### Dependence of the linear thermal expansion coefficient at 300 K of NiAs (NiAs type) on the pressure

At which pressure does the linear thermal expansion coefficient at 300 K of NiAs (NiAs type) come to 12.77 ×10⁻⁶/K, within 0.03 ×10⁻⁶/K? I answered this with calculations using PET-OMAD-S in UPET. Only 0, 2, 4 and 8 GPa can be used as settings.

I started at 0 GPa, which gives 13.02 ×10⁻⁶/K.

First run: an extreme setting, and the value is too high. There is nothing further out in that direction, so the search moves the other way. 2 GPa gives 12.77 ×10⁻⁶/K.

With 12.77 ×10⁻⁶/K at 2 GPa, the target is met after two runs.